### Picking, from crystals of space group P4/mmm that contain sulfur, a crystal with a chosen density

Problem: which of 11 crystals of space group P4/mmm that contain sulfur has a density of 6.45 g/cm³, within 0.20 g/cm³? The density is calculated for one candidate at a time with r2SCAN in the unnamed plane-wave code.

The table gives the known mean atomic mass of the candidates.

| candidate | mean atomic mass (u) |
|---|---|
| LaSc2S4I | 60 |
| ZnHgTeS | 106 |
| Cd3SnTe2S2 | 97 |
| SnPb3Te2S2 | 132 |
| Sn2TeS | 99 |
| SrCaS2 | 48 |
| Yb2SeS | 114 |
| Cd2TeS | 96 |
| Pb2TeS | 144 |
| Zn2In2Se3S | 79 |
| Cd4Te2SeS | 102 |

Since earlier results for crystals of space group P4/mmm that contain sulfur show that a higher mean atomic mass mostly comes with a higher density, the mean atomic mass serves as a guide. Starting with Pb2TeS, the calculation gives a density of 7.66 g/cm³. To bring the value down, Yb2SeS is calculated (mean atomic mass 114 u, lower): 8.21 g/cm³. Against the rule of thumb, the result for Yb2SeS moved away from the target, so mean atomic mass is not all that counts. The search continues. To bring the result down, the search picks a crystal with a lower mean atomic mass: Zn2In2Se3S (79 u). It gives 6.16 g/cm³. Too low, then. Next is Cd2TeS, whose mean atomic mass of 96 u is higher, and it yields 6.54 g/cm³. Since this crystal meets the target, the search is complete after four runs.